At what biaxial strain in the (001) plane does BP (zinc blende) get a birefringence of 0.1180, within 0.0100? Calculations with PBE in VASP answer that. The crystal structures had been relaxed with PBEsol before these calculations. As for the grid, it covers -3, -1.5, 0, +1.5 and +3 % and nothing in between, since no other settings could be run.

First try: 0 %, which gives 0.0000.

The result falls short, but one point can't tell which way to move. At +3 %, the second run gives -0.1117.

Based on a straight line through the previous two runs, about -3.2 % should do it. Running at -3 %, the nearest option, gives 0.1126.

That matches 0.1180 within tolerance, so the search is done.